The question was what biaxial strain in the (0001) plane brings the mean nearest-neighbour distance of AgPtRu2 (P3m1) to 2.7031 Å, give or take 0.0040 Å. I searched for the answer with PET-MAD-S 1.6 in UPET 0.3.1. Any run I do has to be at one of -3, -1.5, 0, +1.5 and +3 %, as no other settings are possible.

Starting at 0 %, I got a value of 2.6725 Å. The last result was too low, and since stretching a crystal usually moves its atoms apart, +3 % was the sensible next setting. That run gave 2.7027 Å. That falls within the tolerance, so I did not need further runs. It took two runs in all.